**SiGe5Sn2 (R3m): biaxial strain in the (0001) plane required for a given density**

For SiGe5Sn2 (R3m), the density is to be brought to 5.248 g/cm³, within 0.010 g/cm³, by choice of biaxial strain in the (0001) plane. Each run is a calculation with PBEsol in VASP. Only the following settings are available for calculation: -3, -2, -1 and 0 %.

The search begins at 0 %, where the value is 5.178 g/cm³. The current result is too low. It is known that stretching a crystal usually lowers its density. The search therefore moves to -1 %, which yields 5.254 g/cm³. The tolerance is met, so no further run is needed.